**Search for a target Fermi velocity among crystals that contain tin**

Which of 11 crystals that contain tin has a Fermi velocity of 11.94 ×10⁵ m/s, within 0.20 ×10⁵ m/s? The Fermi velocity is calculated for one candidate at a time with PBEsol in GPAW.

Earlier calculations give the following mean nearest-neighbour distances for the candidates.

| candidate | mean nearest-neighbour distance (Å) |
|---|---|
| AuSn (P4/mmm) | 3.020 |
| GeSn (Fmmm) | 2.687 |
| Cu2AuSn (Heusler) | 2.719 |
| VSnPbC (P3m1) | 2.212 |
| GeSnPbC (Pmm2) | 2.348 |
| CoPdSn2 (P-3m1) | 2.600 |
| In2NiSn (Heusler) | 2.993 |
| In3Sn (I4/mmm) | 3.266 |
| LaSn3 (Cu3Au type) | 3.347 |
| InCu2Sn (P4/mmm) | 2.839 |
| Cd2AgSn (F-43m) | 3.026 |

Candidates are selected according to a trend among crystals that contain tin: earlier results show that a larger mean nearest-neighbour distance mostly goes with a higher Fermi velocity.

Starting with Cu2AuSn, the result is 11.03 ×10⁵ m/s. To raise the result, InCu2Sn, with a larger mean nearest-neighbour distance of 2.839 Å, is calculated next: 10.29 ×10⁵ m/s. Against the rule of thumb, InCu2Sn lies further from the target, a sign that mean nearest-neighbour distance is not all that counts. Since the value is too low, Cd2AgSn follows, with its larger mean nearest-neighbour distance of 3.026 Å. The result is 10.42 ×10⁵ m/s. Too low, so the search turns to a larger mean nearest-neighbour distance, choosing In3Sn (3.266 Å), which gives 12.10 ×10⁵ m/s. The search ends here, as this crystal fulfils the requirement.